This workflow searches for the biaxial strain in the (10-10) plane that brings the strain normal to the plane of TaCuN2 (R-3m) to -0.466 % (tolerance 0.090 %). Each run is an r2SCAN calculation in VASP 6.6.1. The permitted settings are fixed at -1.6, -0.8, +0.8 and +1.6 %, and no other values can be requested.

Starting at -1.6 % gives a value of 0.976 %. Because a crystal that is stretched in a plane usually gets thinner across it and the current value is too high, the workflow selects -0.8 % as the next setting. It returns 0.473 %. The last two runs, joined by a straight line, point to about +0.69 %. Running at the nearest available setting, +0.8 %, gives -0.464 %. That is within the tolerance of the target value, and no further runs are needed.